For Zr2HfTiO8 (I-42m), the biaxial strain in the (001) plane yielding a mean nearest-neighbour distance of 1.9886 Å to within 0.0009 Å is sought. PBEsol calculations with the unnamed code are used for this purpose. The accessible settings were limited to 0, +0.75, +1.5 and +2.25 %, and no intermediate values were considered.

At 0 %, a value of 1.9765 Å is obtained. The value obtained so far was too low. Since stretching a crystal usually moves its atoms apart, the search was moved to +0.75 %, where 1.9827 Å was obtained. Linear estimation based on the last two runs gives a setting of about +1.46 %. The run at +1.5 %, the closest available, results in 1.9890 Å. The tolerance is therefore satisfied, and the search was completed after three runs.

A complete list of the runs, in order of execution, is provided in the following table.

```
strain (%)  mean nearest-neighbour distance (Å)
0                                        1.9765
0.75                                     1.9827
1.5                                      1.9890
```